**On the strain along [0001] under uniaxial stress required for a given mean nearest-neighbour distance of Cr3Mo3Si2 (R32)**

The question considered here is which strain along [0001] under uniaxial stress gives Cr3Mo3Si2 (R32) a mean nearest-neighbour distance of 2.3936 Å, to within 0.0020 Å. It is answered with PBEsol calculations carried out in GPAW. The set of settings at which calculations were possible is limited to -3, -1.5, 0, +1.5 and +3 %.

At +1.5 %, the initial run yields 2.4085 Å. At this stage the result is too high. It is known that stretching a crystal usually moves its atoms apart, and the search therefore moves to -1.5 %. This setting gives 2.3899 Å.

The results at -1.5 % and +1.5 % lie on either side of the target, so the next run is placed between them, at 0 %. It gives 2.3989 Å. The search ends without a suitable setting. Although 2.3936 Å lies between the results for -1.5 % and 0 %, which are adjacent among the available settings, both fall outside the tolerance. Of these, -1.5 % comes closest, giving 2.3899 Å, and a straight line between the two results would reach the target near -0.9 %.